Goal: a shear modulus of 51.57 GPa for Si (diamond), within 0.80 GPa, by adjusting the share of Si replaced by Ge. All runs use PBEsol in GPAW 26.7.0. Only the following settings can be used for a run: 0, 25, 62.5, 87.5 and 100 %.

The first run, at 0 %, gives 61.20 GPa. Because the first run, at the end of the range, gave a value that was too high, I could only move in one direction. I chose 62.5 % and obtained 54.21 GPa. A straight line through the last two runs reaches the target at about 86 %. The nearest available setting is 87.5 %, which gives 50.09 GPa. Between the neighbouring settings 62.5 % and 87.5 % the result passes 51.57 GPa, but it lands within the tolerance at neither. The nearest result is 50.09 GPa, at 87.5 %. A straight-line estimate places the target at about 79 %.